Adjusting biaxial strain in the (0001) plane to reach a set effective hole mass for MoSeS (P3m1)

Runs with LDA in SIESTA are used to locate the biaxial strain in the (0001) plane at which the effective hole mass of MoSeS (P3m1) equals 0.869 mₑ, within 0.007 mₑ. All structures had been relaxed with PBE+D3(BJ) prior to the calculations. Settings that can be run are limited to -0.75, 0, +0.75 and +1.5 %.

Starting at +0.75 %, the result is 0.749 mₑ. Too low. One run does not show which way to go, so a second run at +1.5 %: 0.717 mₑ. The value moved away from the target, so the next run is at 0 %, on the opposite side. It gives 0.807 mₑ. Straight-line estimate: -1.03 %. Next run at the nearest available setting, -0.75 %. Result 0.866 mₑ. The target was 0.869 mₑ, and this result is within tolerance. Done.

The table gives every run in order of execution.

| strain (%) | hole mass (mₑ) |
|---|---|
| 0.75 | 0.749 |
| 1.5 | 0.717 |
| 0 | 0.807 |
| -0.75 | 0.866 |